Using LDA in CP2K, I look for the pressure at which the density of AlB2As3 (P-3m1) equals 4.853 g/cm³, within 0.007 g/cm³. For this exercise, runs are possible at 0, 0.5, 1 and 1.5 GPa only.

Starting at 0 GPa, I obtain 4.803 g/cm³. With the value too low, I look at what we know: pressure raises the density. This points me to 1 GPa, and that run gives 4.876 g/cm³. A straight line through the last two runs reaches the target at about 0.68 GPa. The nearest setting available is 0.5 GPa, and it gives 4.840 g/cm³. No setting reaches the target within the tolerance. The neighbouring settings 0.5 GPa and 1 GPa give results on either side of 4.853 g/cm³, but neither is close enough. The closest is 0.5 GPa, with 4.840 g/cm³. A straight line between the two results reaches 4.853 g/cm³ at about 0.68 GPa.

Here are all of these runs in one table, in the order I carried them out.

| pressure (GPa) | density (g/cm³) |
|---|---|
| 0 | 4.803 |
| 1 | 4.876 |
| 0.5 | 4.840 |